The task is to pick out, from 12 yttrium-doped crystals, a crystal whose substitution energy is 0.55 eV within 0.07 eV. Each candidate is calculated in turn with PBE, using VASP 6.6.1.

We already have the change in volume per atom of each candidate from earlier calculations. I have listed them here:

```
candidate,crystal structure,defect,change in volume (%)
LaC2,I4/mmm,"Y-doped, cell of 24 atoms",-2.28
HfIr3,Cu3Au type,"Y-doped, cell of 32 atoms",0.83
Sc2GaIn3N6,P4mm,"Y-doped, cell of 48 atoms",1.23
ZrNi2,cubic Laves,"Y-doped, cell of 24 atoms",1.24
SrAl2Si2,P-3m1,"Y-doped, cell of 30 atoms",-2.31
ScHf3,P6_3/mmc,"Y-doped, cell of 24 atoms",1.21
Ca4AlBi,P4mm,"Y-doped, cell of 24 atoms",-1.69
ScPt3,Cu3Au type,"Y-doped, cell of 32 atoms",1.14
Zr2SiGeO8,I-4,"Y-doped, cell of 24 atoms",2.75
Ca2Sn,Pnma,"Y-doped, cell of 24 atoms",-1.17
La4Bi3,I-43d,"Y-doped, cell of 28 atoms",-0.91
ZrO2,P4_2/nmc,"Y-doped, cell of 24 atoms",1.95
```

In earlier results for yttrium-doped crystals, the ones with a larger change in volume per atom were mostly also the ones with a higher substitution energy, and that guided the order of the search.

The first calculation, for Y-doped ZrO2, gave 2.09 eV.

Since the result is above the target, I moved to a smaller change in volume per atom and took Y-doped Ca4AlBi (−1.69 %), which gave 0.56 eV.

That matches the target of 0.55 eV within the tolerance, so this is the crystal I was looking for. It took two runs to find it.